**Screening crystals that contain aluminium for a crystal with a given volume per atom**

The task is to find, among 13 crystals that contain aluminium, one whose volume per atom is 9.284 Å³, within 0.800 Å³. Candidates are calculated one after another with r2SCAN in the unnamed code. The mean atomic mass of each candidate is already known and listed below:

<table>
<tr><th>candidate</th><th>structure</th><th>mean atomic mass (u)</th></tr>
<tr><td>Al2HgSe2</td><td>R-3m</td><td>82</td></tr>
<tr><td>Zr3Al</td><td>Pm-3n</td><td>75</td></tr>
<tr><td>GaAlN2</td><td>C2/m</td><td>31</td></tr>
<tr><td>Al2Ru</td><td>CdI2 type</td><td>52</td></tr>
<tr><td>AlInBi2</td><td>R-3m</td><td>140</td></tr>
<tr><td>Al3CuRu2</td><td>Cmmm</td><td>58</td></tr>
<tr><td>Al2In4Sb5P</td><td>P3m1</td><td>96</td></tr>
<tr><td>Nb4AlN5</td><td>C2/m</td><td>47</td></tr>
<tr><td>TiAlPt2</td><td>P4mm</td><td>116</td></tr>
<tr><td>ScAl2GaO6</td><td>R3</td><td>26</td></tr>
<tr><td>YSc4AlN6</td><td>C2</td><td>32</td></tr>
<tr><td>La2AlBiO6</td><td>Fm-3m</td><td>61</td></tr>
<tr><td>NbAlRhRu</td><td>P4mm</td><td>81</td></tr>
</table>

Among crystals that contain aluminium, a higher mean atomic mass has mostly gone with a larger volume per atom in earlier results, and this guides which candidate we try.

1. First up is Al2In4Sb5P, which gives 31.598 Å³.
2. The last value is too high. A lower mean atomic mass points to ScAl2GaO6, at 26 u, which gives 9.541 Å³.

After two runs, ScAl2GaO6 turns out to meet the target, with a value of 9.541 Å³.